### A target volume per atom among crystals that contain gallium

Which of 10 crystals that contain gallium has a volume per atom of 11.7 Å³, within 0.5 Å³? The volume per atom is calculated for one candidate at a time with MS2 in VASP 6.6.1.

The table below lists the mean atomic masses of the candidates, which are already known.

```
candidate    structure  mean atomic mass (u)
AlGaSbAs    I2_12_12_1                  73.3
GaIn3N4             Pc                  58.8
GaAlSb2           C222                  85.1
GaBAs2           P-4m2                  57.6
Ga2SbP           P-4m2                  73.0
AlGa2As3         I-4m2                  65.2
LiGa2Ru        Heusler                  61.9
ScAl2Ga2N5         R3m                  30.8
Ga4Sb2PN           R3m                  70.9
GaAlN2             R3m                  31.2
```

Earlier work on crystals that contain gallium shows a common tendency. Those with the higher mean atomic mass mostly also have the larger volume per atom. The next candidate is chosen with this in mind. Starting with Ga2SbP, we obtain 24.1 Å³. Since the value is too high, the next candidate should have a lower mean atomic mass. For ScAl2Ga2N5 (30.8 u), the result is 11.5 Å³. This value is close enough to the target of 11.7 Å³. The search among the crystals ends here.